For ZnS (zinc blende) we ask which volume per atom gives a pressure of -5.2 GPa within 0.5 GPa. The answer comes from a series of r2SCAN+D4 calculations carried out in the unnamed code. The available settings are 18.543, 18.572, 18.938, 19.346, 19.556 and 20.911 Å³, and no others can be used for a run.

We start at 18.938 Å³ and obtain 1.8 GPa.

The current value is too high, and since a smaller volume means a higher pressure, we choose 19.556 Å³ for the next run. It yields -0.9 GPa.

A straight line through the last two runs reaches the target at about 20.540 Å³. The nearest setting available is 20.911 Å³, and it gives -5.3 GPa.

That is within the tolerance, and the search ends here.